Finding the biaxial strain in the (001) plane at which SrCu2Sb2 (P4/nmm) has the required volume per atom

Calculations with PET-OMAD-S in UPET serve to determine the biaxial strain in the (001) plane at which SrCu2Sb2 (P4/nmm) reaches a volume per atom of 21.841 Å³, within 0.020 Å³. Calculations can be carried out only at the following settings: -1, -0.5, 0, +0.5 and +1 %.

Starting at 0 %, the result is 21.744 Å³. Because stretching a crystal usually gives it more volume, a value that is too low indicates which side to search next. The choice is +1 %, giving 21.959 Å³.

Using a straight line through the last two runs, the estimate is about +0.45 %. The nearest setting, +0.5 %, yields 21.853 Å³. That result lies within the tolerance, so the search stops here after three runs.